## Locating a wanted maximum atomic spin moment among crystals that contain platinum

The task is to find, among 9 crystals that contain platinum, the one with a maximum atomic spin moment of 3.55 μB within 0.08 μB. Calculations with WC in GPAW treat the candidates one by one. A separate method, PBE, supplies the relaxed crystal structures used here. Each candidate already has a calculated density of states near the Fermi level from earlier work, listed here:

| candidate | DOS within 0.2 eV of the Fermi level (states/eV per atom) |
|---|---|
| AlCoAgPt (P4mm) | 0.9 |
| Cd3CoAgPt3 (P4mm) | 0.8 |
| TiFeCoPt (P4mm) | 0.9 |
| Fe2PdPt (P4mm) | 0.8 |
| Ni2PdPt (P4mm) | 1.4 |
| CoPt (P4/mmm) | 1.2 |
| Co2Cu4PdPt (P4mm) | 0.7 |
| Fe2Ni3Pt3 (Cmmm) | 0.8 |
| MnFe2Pt3 (P4/mmm) | 0.7 |

Earlier results for crystals that contain platinum show that those with a higher density of states near the Fermi level mostly have a smaller maximum atomic spin moment. This guides the choice of candidates. Starting with AlCoAgPt, the search obtains 1.06 μB. Too low. A candidate with a lower density of states near the Fermi level follows, namely MnFe2Pt3 at 0.7 states/eV per atom, and yields 3.53 μB. This matches the target of 3.55 μB, and the search ends after two runs.